Adjusting the biaxial strain in the (001) plane to reach a set minimum direct gap in Sn3Se2S4 (Cm)

At which biaxial strain in the (001) plane does the minimum direct gap of Sn3Se2S4 (Cm) come to 0.812 eV, within 0.007 eV? This was determined from LDA calculations performed in FLEUR. All calculations were carried out on structures relaxed beforehand with PBE+D3(BJ). Runs are available at -2.25, -1.5, -0.75 and 0 % and at no other settings.

At 0 %, the initial run gave a value of 0.891 eV. An extreme setting was used for the first run, and its value exceeded the target. The remaining candidates therefore all lay to one side of it. Moving to -0.75 % gave 0.849 eV. The last two results, joined by a straight line, point to about -1.41 %. A calculation at the nearest available setting, -1.5 %, gave 0.811 eV. With this value inside the tolerance, the search was concluded.